The goal is a crystal with a density of 8.522 g/cm³. A deviation of up to 0.100 g/cm³ is accepted. There are 10 crystals of three elements to choose from. We calculate them one by one with MS1 in VASP.

We already know the mean atomic mass of every candidate. The values are listed here.

| candidate | structure | mean atomic mass (u) |
|---|---|---|
| GeSnAs2 | I-42d | 85.30 |
| Ba3Tl2O6 | I4/mmm | 83.34 |
| Ba3Ga2O6 | I4/mmm | 58.86 |
| TaRh6Mo | P-6m2 | 111.80 |
| SiPbAs2 | I-42d | 96.28 |
| ZrPb2O4 | I4/mmm | 81.37 |
| Ba2SnO4 | I4/mmm | 65.34 |
| CaTiN2 | I-42d | 28.99 |
| Ba3In2O6 | I4/mmm | 67.06 |
| Sc3GaN4 | Cmmm | 32.58 |

Among crystals of three elements, earlier results link a higher mean atomic mass to a higher density in most cases. This guides the search.

We start with CaTiN2. The calculated density is 3.294 g/cm³.

This lies below the target. We therefore try ZrPb2O4, whose mean atomic mass is higher, at 81.37 u. Its result is 8.532 g/cm³.

This crystal meets the target of 8.522 g/cm³. No more candidates need testing.